This search looks for the biaxial strain in the (0001) plane giving HfTi4Se10 (P-3m1) a strain normal to the plane of -0.56 %, with a tolerance of 0.08 %. Each run is a PBE+D3(BJ) calculation in GPAW 26.7.0. Only -1.6, -0.8, +0.8 and +1.6 % are on offer as run settings.

The first run, at -1.6 %, gives 0.75 %. Current result too high. Physically, a crystal that is stretched in a plane usually gets thinner across it. That points towards -0.8 %, which returns 0.37 %. On a straight line through the last two results, the target would lie at about +1.16 %. The nearest setting to hand is +0.8 %. It gives -0.38 %. The change was in the right direction but too small, so +1.6 %, further along, is tried next. It gives -0.79 %. Closing this one unmatched. +0.8 % is the closest result (-0.38 %), but like its neighbour it sits outside the tolerance. Since -0.56 % lies between the results for +0.8 % and +1.6 %, a straight-line estimate puts it at about +1.15 %.